For Li2Te (antifluorite), which strain along [001] under uniaxial stress gives a volume per atom of 21.856 Å³ within 0.020 Å³? Calculations with PET-OMAD-S in UPET decide. Only the settings -4.5, -3, -1.5 and 0 % are available for calculation.

Run 1 (−1.5 %): 22.195 Å³.

The value is too high. Given that stretching a crystal usually gives it more volume, the appropriate next setting is −4.5 %. The run with −4.5 % gives 21.849 Å³.

This is within the tolerance, and the search ends.